Goal: a volume per atom of 14.282 Å³ ± 0.010 Å³ for W3MoO12 (I4mm), by varying the strain along [001] under uniaxial stress. Calculations: PET-OMat-S, UPET 0.3.1. Runs are possible only at -0.8, 0, +0.8 and +1.6 %.

First, at 0 %, the result is 14.322 Å³.

The current value is too high. As stretching a crystal usually gives it more volume, -0.8 % is the setting to try next. It gives 14.247 Å³.

The search ends without a match. The results for -0.8 % and 0 % enclose 14.282 Å³, yet both miss the tolerance, -0.8 % being closer with 14.247 Å³. A straight line gives about -0.43 %.